**Determination of the pressure at which Zr3WMo2N6 (P3m1) attains a specified mean nearest-neighbour distance**

The aim is a mean nearest-neighbour distance of 2.2240 Å (tolerance 0.0020 Å) for Zr3WMo2N6 (P3m1), to be reached by adjusting the pressure. All runs are carried out with VASP at the PBE level. The available settings are restricted to 0, 5, 10, 15 and 20 GPa.

Starting at 0 GPa, the calculation yields 2.2352 Å. So far the value is too high. It is known that pressure usually brings the atoms closer together, and the search is therefore moved to 10 GPa, where 2.2123 Å results. On a straight line through the last two results the target lies near 4.9 GPa. This is approximated by 5 GPa, which gives 2.2234 Å. With this result inside the tolerance, the search is complete after three runs.